At which thickness of a film with (11-20) faces does TaNbCN (R3m) have a work function of 4.10 eV? We accept a deviation of 0.01 eV. The calculations use PBE in GPAW. Pick the setting from this list: 4.7, 6.3, 7.9 and 9.5 Å. Other values cannot be run.

We start at 7.9 Å. The result is 3.85 eV.

Too low. With only one run, the direction is unknown. So we try 9.5 Å next and get 3.84 eV.

That was the wrong direction. The next run is at 6.3 Å, on the other side. It gives 3.87 eV.

We keep going in the same direction. At 4.7 Å we get 4.10 eV.

The result is within the tolerance. The search is done.

For reference, the table below lists the runs in the order in which they were carried out.

```
thickness (Å)  work function (eV)
7.9                          3.85
9.5                          3.84
6.3                          3.87
4.7                          4.10
```